Using PBE in VASP 6.6.1, we calculate the volume per atom of 9 crystals that contain lead one by one until we find a value within 0.8 Å³ of 14.6 Å³. We already have the mean atomic mass for all candidates, as listed here.

```
candidate	mean atomic mass (u)
HfSnPb2O6 (Amm2)	80.8
Cs2RbPb3I9 (P-3m1)	141.0
SiGePbN4 (Pm)	52.0
Pb2SeS (Imma)	131.4
LaAl2Pb2 (P-3m1)	121.5
Pb2TeSe (P4/mmm)	155.2
Ba2Ti3PbO9 (P3m1)	51.3
Si10GePb (Cm)	46.7
Y12Ni6Pb (Im-3)	85.6
```

Earlier results for crystals that contain lead show that those with a higher mean atomic mass mostly have a larger volume per atom. We use this to guide the choice of the next candidate. First up is Pb2SeS, with a calculated volume per atom of 28.6 Å³. Too high. We move to a crystal with a lower mean atomic mass, namely Y12Ni6Pb (85.6 u), which gives 24.3 Å³. Since the value is too high, the next choice is SiGePbN4, whose mean atomic mass of 52.0 u is lower. It yields 13.7 Å³. Too low. We move to a crystal with a higher mean atomic mass, namely HfSnPb2O6 (80.8 u), which gives 14.4 Å³. That result is within the tolerance, so this crystal is the one sought.